This page records a search among 9 crystals of space group Pmmm for a Fermi velocity of 3.17 ×10⁵ m/s (tolerance 0.10 ×10⁵ m/s). Calculations were done one by one with PBEsol in GPAW.

For each candidate, the volume per atom from earlier calculations is as follows.

```
candidate  volume per atom (Å³)
CoNiPtRu                 12.407
InCuAgIr                 15.359
ScZrGa2                  18.106
Nb2AlCu                  15.462
TaVSi2                   14.143
Ni2PdPt                  12.763
NiCuRu2                  12.233
Fe2PdRu                  12.615
Co2PdPt                  12.874
```

In earlier results for crystals of space group Pmmm, the Fermi velocity is mostly higher when the volume per atom is larger. This trend guides the choice. The search starts at Fe2PdRu, whose Fermi velocity is 2.88 ×10⁵ m/s. To bring the value up I chose Co2PdPt, with a larger volume per atom (12.874 Å³). It gives 3.11 ×10⁵ m/s. This crystal fits the target within the tolerance, and I stopped the search after two runs.